The volume per atom of BaTi2PbO6 (P4/mmm) should come to 12.1 Å³, within 0.1 Å³. Calculations in SIESTA with optB88-vdW show at which pressure this happens. Runs are possible only at 0, 5, 10 and 15 GPa.

We start at 0 GPa and get 12.7 Å³. The current result is too high. It is known that pressure lowers the volume per atom. This points to 5 GPa, which gives 12.4 Å³. The linear estimate from the last two runs is about 10.0 GPa. We run at 10 GPa, the closest available setting, and get 12.1 Å³. The result is close enough to the target of 12.1 Å³. The search stops here.